A worked search: the maximum atomic spin moment of crystals that contain gallium

Which of 11 crystals that contain gallium had a maximum atomic spin moment of 2.07 μB, within 0.20 μB? To find out, we calculated the maximum atomic spin moment of one candidate at a time, using PBE+U in VASP 6.6.1. The volume per atom of each candidate was already known from earlier calculations. We listed these values in the table below.

| candidate | structure | volume per atom (Å³) |
|---|---|---|
| Eu4Ga12Pd | Im-3m | 20.87 |
| EuGa2P2 | P2/m | 22.48 |
| Ga2In2Ni2O9 | Pbam | 13.88 |
| GdGa4Co | Cmcm | 17.48 |
| Gd2GaTc | P6_3cm | 22.74 |
| K2GaNiF7 | Imma | 14.64 |
| Gd3Ga2Pt6 | Im-3m | 19.97 |
| Ba2VGaO5 | Ima2 | 15.18 |
| Eu6Ga4Pt13 | Im-3m | 20.14 |
| SrGa2Ni2O7 | C2/c | 14.54 |
| EuMgGa | Pnma | 26.63 |

From earlier results we knew that, for crystals that contain gallium, the maximum atomic spin moment mostly rose with the volume per atom. So when we needed a larger maximum atomic spin moment, we looked at candidates with a larger volume per atom.

The search started with Ga2In2Ni2O9. The calculation gave 1.51 μB.

The last value was too low, so we looked for a larger volume per atom. With 14.64 Å³, K2GaNiF7 fit, and it gave 1.85 μB.

We were below the target. Following the rule of thumb, we tried Ba2VGaO5, whose volume per atom of 15.18 Å³ is larger. The result was 1.88 μB.

The value lay within the tolerance, so this crystal was the one, and the search was complete after three runs.